Adjustment of the pressure for a chosen volume per atom of Ti3NbSi2Ge2 (Pmmm)

The question here is at which pressure the volume per atom of Ti3NbSi2Ge2 (Pmmm) reaches 13.9 Å³, within 0.1 Å³. I answered it with PBEsol calculations in CP2K 2026.2. I could run the calculations only at the following settings: 0, 4, 8 and 16 GPa.

The first run, at 0 GPa, gave 15.4 Å³. It is known that pressure lowers the volume per atom. Because the current value was too high, this pointed to 4 GPa as the next setting, and the run there gave 15.0 Å³.

According to a linear estimate, the target lies at about 15.0 GPa. The run at 16 GPa, as close to this as the settings allow, gave 13.9 Å³. The run at 16 GPa gave 13.9 Å³, which meets the target of 13.9 Å³.